This search looks for the pressure at which the elastic constant C44 of La2O3 (P-3m1) comes to 78.20 GPa, within 0.90 GPa, using PBEsol in Quantum ESPRESSO. Our setup supports runs at 0, 2, 4, 6 and 8 GPa only.

The search begins at 0 GPa, with a result of 64.57 GPa. Because the first run already sits at an extreme setting and its value is too low, the search can only move in one direction. The next run takes 4 GPa and yields 74.11 GPa. A linear estimate from the last two runs puts the target near 5.7 GPa. We run at 6 GPa, the closest available setting, and obtain 78.53 GPa. The run at 6 GPa gives 78.53 GPa, which meets the target of 78.20 GPa. The search takes three runs.